Which of 10 sheets that contain tellurium has an interlayer binding energy of 0.5907 J/m², within 0.0100 J/m²? Candidates were calculated one after another with PBE+D3(BJ) in VASP.

Earlier calculations provide the layer spacing for every candidate, as given below.

| candidate | form | layer spacing (Å) |
|---|---|---|
| InBiTe2Se | parallel, Te over In | 9.91 |
| GaInTeSe | turned 180°, Te over Se | 9.09 |
| InSbTeSe2 | parallel, Te over In | 9.68 |
| ScInTe2S | turned 180°, S over a deeper Te | 9.36 |
| Sb2Te2Se | parallel, Te over Se | 10.85 |
| WTeSe | parallel, Se over a hollow | 6.69 |
| MoTeS | parallel, S over Mo | 6.37 |
| TiTe2 | parallel, Te over Te | 7.29 |
| Pt2TeSe | turned 180°, Se over Pt | 6.68 |
| Al2TeSe | turned 180°, Se over a hollow | 8.32 |

For sheets that contain tellurium, earlier results indicate that the interlayer binding energy is mostly lower where the layer spacing is larger. This served as a guide in the search.

Starting with WTeSe, we obtain an interlayer binding energy of 0.5632 J/m².

Next, MoTeS was chosen for its smaller layer spacing of 6.37 Å, since the previous value was too low. It yields 0.5893 J/m².

No other candidates were needed, because this crystal meets the target of 0.5907 J/m² within the tolerance.